The formation energy across crystals that contain zinc and the search for a desired value

Among 13 crystals that contain zinc, we seek one whose formation energy is -1.05 eV/atom within 0.10 eV/atom, calculating candidates one by one with r2SCAN+rVV10 in VASP.

Earlier calculations give the volume per atom of each candidate, as listed in the table below.

```
candidate          volume per atom (Å³)
ZnCdGeO3 (P4mm)                   14.08
ZnPbTeSe (P3m1)                   33.19
Zn2CdSn3O6 (P4mm)                 16.65
ZnGeSe (P3m1)                     19.32
ZnSnTe2 (P-6m2)                   37.36
CaZnGeAs2 (P-6m2)                 24.88
ZnSnN2 (P-6m2)                    14.60
ZnCuO2 (P4mm)                     11.37
Sr2ZnWO6 (Fm-3m)                  12.52
Ba2ZnWO6 (Fm-3m)                  13.30
ZnO (P4_2/mnm)                    12.32
ZnCd3Se2S2 (Cm)                   25.25
ZnSnO2 (P4mm)                     16.62
```

For crystals that contain zinc, previous results indicate that the formation energy tends to be higher when the volume per atom is larger. This tendency informs which candidate is tried.

The first candidate is Ba2ZnWO6, whose formation energy comes out at -2.79 eV/atom.

As the result falls short of the target, the next candidate should have a larger volume per atom. CaZnGeAs2, with 24.88 Å³, yields -0.48 eV/atom.

Joining the last two results by a straight line suggests a volume per atom near 22.02 Å³. Among those left, ZnGeSe (19.32 Å³) is the nearest and gives -0.03 eV/atom.

With ZnGeSe, the value has moved in the wrong direction, so factors other than the volume per atom must play a part. The search goes on. To lower the result, a candidate with a smaller volume per atom is needed, and ZnCdGeO3 (14.08 Å³) is calculated next, giving -0.99 eV/atom.

This is the crystal that was looked for, and no further candidates need be examined.